## Finding the biaxial strain in the (001) plane that gives Ba2ZrTiO6 (P4mm) the wanted static permittivity

Using VASP with PBEsol, we search for the biaxial strain in the (001) plane at which the static permittivity of Ba2ZrTiO6 (P4mm) comes to 41.1 within 3.0. Runs are only possible at the following settings: -3, -1.5, 0 and +1.5 %.

A first calculation at -3 % yields 33.3.
With the first run already at an end of the range and its value too low, there was just one direction left to go. Moving that way to -1.5 % gave 40.3.
This run meets the target. At -1.5 % we obtain 40.3, and the search ends after two runs.